We seek the strain along [001] under uniaxial stress at which GeO2 (P4_2/mnm) has a band gap of 3.36 eV, within 0.02 eV. The answer comes from HSE06@PBE calculations in GPAW. A separate relaxation with PBEsol gave the crystal structures used here. The calculations can be done at -1, 0, +1 and +2 % only.

A first run at 0 % gives 3.46 eV.
This lies above the target. To learn which way to go, a second run follows at +2 %. It yields 3.24 eV.
The last two runs suggest, on a straight line, about +0.9 %. So the next run is at +1 %, the nearest setting. It gives 3.35 eV.
This is close enough to the target of 3.36 eV. The search stops here.